The task is to find, among 11 crystals that contain chlorine, one whose minimum direct gap is 3.84 eV within 0.20 eV. The minimum direct gap comes from GLLB-SC calculations in GPAW 26.7.0, run for one candidate at a time. The crystal structures were relaxed with PBE+D3(BJ) beforehand, and these calculations use those geometries.

The following list gives the mean atomic mass of each candidate, known in advance.

| candidate | structure | mean atomic mass (u) |
|---|---|---|
| KNbCl6 | F-43m | 43 |
| ZrPCl | P3m1 | 53 |
| MgCdCl4 | C2/m | 46 |
| Cd2HgCl6 | C2/m | 71 |
| MgCdCl4 | P2/m | 46 |
| AlAuCl4 | C2/m | 61 |
| InCuCl4 | P2/m | 53 |
| Mg2ZnCl6 | C2/m | 36 |
| MgCl2 | fluorite | 32 |
| Hf2PS2Cl | Pm | 81 |
| ScTaCl8 | P2 | 51 |

In earlier results for crystals that contain chlorine, the mean atomic mass and the minimum direct gap mostly move in opposite directions. A higher mean atomic mass therefore points to a smaller minimum direct gap, and that guides the choice.

Starting with MgCdCl4 (P2/m), the calculated minimum direct gap is 6.31 eV.

To bring the value down, the next candidate has a higher mean atomic mass: AlAuCl4 (61 u). The result is 3.29 eV.

The result is below the target, so I moved to a crystal with a lower mean atomic mass, namely InCuCl4 at 53 u. It gives 2.62 eV.

This run on InCuCl4 did not follow the expected trend, so the mean atomic mass is not the only thing that counts. The search continues. Since the value falls short, a candidate with a lower mean atomic mass comes next. That is ScTaCl8 (51 u), which gives 3.90 eV.

The value is acceptably close to 3.84 eV, which makes this crystal the answer.